### Target band gap of Cd3Br4F2 (I4/mmm) via control of share of Br replaced by Cl

The question is at which share of Br replaced by Cl the band gap of Cd3Br4F2 (I4/mmm) equals 1.743 eV, to within 0.040 eV. It is answered by PBE calculations carried out in Quantum ESPRESSO. Runs are available only at the following settings: 0, 25, 50, 75 and 100 %.

The first run is made at 25 % and gives 1.909 eV. The value is too high, and the direction of change is not yet known. A second run at 0 % gives 1.724 eV.

This value lies within the tolerance around the target of 1.743 eV, so the search stops here. The exact target value of 1.743 eV lies at about 2.6 %, according to interpolation between runs.